Screening crystals that contain cobalt for a target density

The question is which of 10 crystals that contain cobalt reaches a density of 6.680 g/cm³, within 0.200 g/cm³. We answer it by calculating one candidate after the other with PBEsol in VASP. The table below lists the mean atomic mass of each candidate, which is already known.

```
candidate	structure	mean atomic mass (u)
BaCoCO2	P4/mmm	48
CoNi2Cu3Sn2	Pm	76
CoRh	C2/m	81
Nb4Co7Ge6	Im-3m	72
Al5Co4Au	Cm	57
Co2PtRuSi8	Pmmm	53
Co2NiRu	P3m1	69
Co3Pb2S2	R-3m	94
Co5W	Pmmm	80
CdCoIrSi	P4mm	98
```

For crystals that contain cobalt, earlier results suggest that mean atomic mass and density mostly rise together. A candidate with a higher mean atomic mass is therefore likely to have a higher density, and we choose accordingly.

1. Starting with CoNi2Cu3Sn2, we obtain 9.675 g/cm³.
2. This is too high, so we turn to a crystal with a lower mean atomic mass: Co2PtRuSi8, whose mean atomic mass is 53 u. It gives 6.387 g/cm³.
3. By a straight-line estimate, we want a mean atomic mass of about 55 u. The remaining candidate closest to this is Al5Co4Au, at 57 u, and it gives 7.112 g/cm³.

After three runs, the search ends without a match. Taken together, the results so far and the rule that guided the search place the wanted crystal at a mean atomic mass between 53 u and 57 u, yet none of the untried candidates falls in that range. The closest result was that of Co2PtRuSi8, at 6.387 g/cm³.